Picking one of the crystals of space group R-3m that contain yttrium by its density of states near the Fermi level

This page tracks a search through 14 crystals of space group R-3m that contain yttrium for a density of states near the Fermi level of 1.502 states/eV per atom within 0.040 states/eV per atom, with each candidate calculated separately in VASP 6.6.1 at the PBEsol level.

The table below collects the mean nearest-neighbour distance for every candidate, taken from earlier calculations.

| candidate | mean nearest-neighbour distance (Å) |
|---|---|
| LuYAg6 | 2.888 |
| YScAg6 | 2.834 |
| Y2PN | 2.559 |
| YZrAg6 | 2.837 |
| Y4Te2Se | 2.960 |
| Y3N2 | 2.369 |
| GdYP2 | 2.812 |
| YZn | 2.990 |
| YSc3As4 | 2.736 |
| GdYSb2 | 3.070 |
| Y | 3.488 |
| ErYAg6 | 2.938 |
| Y2NiRu3 | 2.742 |
| Y2TeSe | 2.883 |

The choice is guided by a pattern seen in earlier results for crystals of space group R-3m that contain yttrium: a larger mean nearest-neighbour distance mostly comes with a higher density of states near the Fermi level. A first calculation for YZrAg6 gives a density of states near the Fermi level of 0.771 states/eV per atom. Because the result is too low, we choose GdYSb2 next, whose mean nearest-neighbour distance of 3.070 Å is larger. Its value is 0.164 states/eV per atom. With GdYSb2 the value moved the wrong way, so factors other than the mean nearest-neighbour distance must play a part. The search goes on. Because the result is too low, we choose Y next, whose mean nearest-neighbour distance of 3.488 Å is larger. Its value is 1.521 states/eV per atom. This is the crystal we were looking for, so the search ends here, after three runs.